Let me now determine at which share of Mo replaced by Nb the lattice parameter a of MoN (NiAs type) equals 2.860 Å to within 0.004 Å. I calculate it with PBEsol, running the unnamed code. Keep in mind that the only settings I am able to compute are 0, 33.3, 50, 83.3 and 100 %.

The first run, at 50 %, gives 2.871 Å. That is too high, and a single run does not tell me which way to go, so I try 83.3 % next. This gives 2.891 Å. From a straight line through the two latest points I estimate about 32 %. So I run at 33.3 %, the nearest setting available, and find 2.858 Å. That is within the tolerance, so I stop here.